At which strain along [010] under uniaxial stress does Sc2GeTe3Se (Imm2) have a minimum direct gap of 0.655 eV? A deviation of up to 0.005 eV is accepted. The search uses LAK calculations run in VASP. Each crystal structure was first relaxed with r2SCAN. The present values were calculated afterwards. Calculations can be performed at -1.6, -0.8, 0, +0.8 and +1.6 % and at no other setting.

Run 1: 0 %. Result: 0.696 eV. This value is too high. One run does not show which way to go. A second run is therefore made at +1.6 %. It gives 0.739 eV. A straight line through the last two runs reaches the target at about -1.53 %. The nearest available setting is -1.6 %. It gives 0.637 eV. A linear estimate from the last two runs gives about -1.04 %. The closest setting available is -0.8 %. The run there gives 0.656 eV. The condition is fulfilled. No further runs are needed.